# Screening of crystals of space group R3 for a target volume per atom

Calculations with MACE-MPA-0+D3(BJ) in MACE 0.3.16 are made, candidate by candidate, to find which of 12 crystals of space group R3 reaches a volume per atom of 10.030 Å³ within 0.300 Å³. For every candidate, the mean atomic mass is available in advance, as listed here.

| candidate | mean atomic mass (u) |
|---|---|
| ScAl2Ga2In3O12 | 38.74 |
| GdAl2GaO6 | 37.69 |
| AlGa5N6 | 38.30 |
| KNaTa2O6 | 52.00 |
| Al3GaS6 | 34.30 |
| Al3GaO6 | 24.67 |
| Ca2TiSnO6 | 34.27 |
| Mg2TiGeO6 | 26.51 |
| Al3In3WO12 | 42.17 |
| YGa3O6 | 39.41 |
| Al3GaSe6 | 62.45 |
| YGaIn2O6 | 48.43 |

Earlier results for crystals of space group R3 show that those with a higher mean atomic mass mostly have a larger volume per atom. For crystals of space group R3, this is used to guide the choice. The volume per atom of YGaIn2O6, taken first, comes out as 12.502 Å³. With the result too high, YGa3O6 is calculated next, as its mean atomic mass of 39.41 u is lower. The value obtained is 10.868 Å³. By linear estimate, the target corresponds to a mean atomic mass of about 34.78 u. The next candidate is therefore Al3GaS6, whose mean atomic mass is 34.30 u. It gives 17.333 Å³. Contrary to the rule of thumb, the value for Al3GaS6 lies further from the target. The mean atomic mass is therefore not the only factor, and the search goes on. As the last value lies above the target, Al3GaO6, with a lower mean atomic mass of 24.67 u, follows. It yields 8.869 Å³. From a straight line through the two most recent points, a mean atomic mass of about 25.99 u is expected to meet the target. Among those left, Mg2TiGeO6 (26.51 u) is nearest, and its result is 10.114 Å³. The target of 10.030 Å³ is met, so this is the crystal that was looked for.